## Target volume per atom of Al2GaIn2P5 (R3m) and the corresponding biaxial strain in the (10-10) plane

The question is at which biaxial strain in the (10-10) plane the volume per atom of Al2GaIn2P5 (R3m) comes to 22.448 Å³, within 0.030 Å³. It was answered by calculations with PBEsol using the unnamed code. Only the values -1, -0.5, 0, +0.5 and +1 % can be sampled in the calculations.

At 0 %, the first calculation yielded 22.285 Å³. The result up to this point was too low. This, together with the fact that stretching a crystal usually gives it more volume, led to +1 % being calculated next, and 22.572 Å³ was obtained.

A straight line through the last two runs reaches the target at about +0.57 %. The nearest available setting, +0.5 %, gave 22.428 Å³. The target of 22.448 Å³ was thus met within the tolerance, and no further runs were made.

The table below gives every run in the sequence in which it was carried out.

\begin{tabular}{lr}
\hline
strain (\%) & volume per atom (Å³) \\
\hline
0 & 22.285 \\
1 & 22.572 \\
0.5 & 22.428 \\
\hline
\end{tabular}